# Finding a crystal with a chosen net spin moment per atom among films that contain tungsten

The aim is to find which of 10 films that contain tungsten has a net spin moment per atom of 0.23 μB, to within 0.03 μB. The net spin moment per atom is calculated with r2SCAN in the unnamed code, one candidate at a time. All crystal structures were relaxed beforehand with PBEsol. Values of the density of states near the Fermi level for all candidates, obtained in earlier calculations, are collected in the table below.

| candidate | crystal structure | film | DOS within 0.2 eV of the Fermi level (states/eV per atom) |
|---|---|---|---|
| Nb2VWO8(010) | Cmm2 | 6.8 Å | 0.3 |
| CrW2MoN4(010) | Cm | 5.7 Å | 0.4 |
| MnW(010) | Cmm2 | 8.5 Å | 0.8 |
| CoW(11-20) | WC type | 8.1 Å | 0.8 |
| Mn2Ni5W3(110) | – | 9 Å, Mn at the surface | 0.7 |
| MnCo2Ni2Pt2W(110) | – | 8 Å, W at the surface | 0.7 |
| VWO4(100) | Cmmm | 13.2 Å | 0.3 |
| TaWMo3C5(010) | – | 14 Å, Ta at the surface | 0.2 |
| Zr3TiW2C6(11-20) | – | 9 Å, Ti at the surface | 0.3 |
| MnCo2WP2(100) | Pmn2_1 | 7.1 Å | 0.7 |

In earlier results for films that contain tungsten, a larger net spin moment per atom was mostly found where the density of states near the Fermi level was higher. This relation, limited to films that contain tungsten, is used to select candidates. Beginning with Mn2Ni5W3(110), the result is 0.84 μB. The value is too high. A crystal with a lower density of states near the Fermi level is taken next, Nb2VWO8(010) (0.3 states/eV per atom), and gives 0.25 μB. The crystal sought has therefore been found, after two runs.